Setting the pressure to reach a chosen volume per atom in Ru2Mo2CN3 (P3m1)

For Ru2Mo2CN3 (P3m1), we search for the pressure that brings the volume per atom to 9.929 Å³. A result within 0.020 Å³ counts as a match. The method is r2SCAN, and the program is VASP. Only the following settings are possible for the runs: 0, 4, 8 and 12 GPa.

At 0 GPa, the first run gives 10.412 Å³. It is known that pressure lowers the volume per atom. The current value is too high, so the next setting was 4 GPa. This run gave 10.238 Å³.

Fitting a straight line to the last two runs, we expect the target at about 11.1 GPa. We run at 12 GPa, as close as we can get. The result is 9.937 Å³. This is within the tolerance of the target, so the search ends.

Every run from the steps above appears in the table below, with the first run at the top.

\begin{tabular}{lr}
\hline
pressure (GPa) & volume per atom (Å³) \\
\hline
0 & 10.412 \\
4 & 10.238 \\
12 & 9.937 \\
\hline
\end{tabular}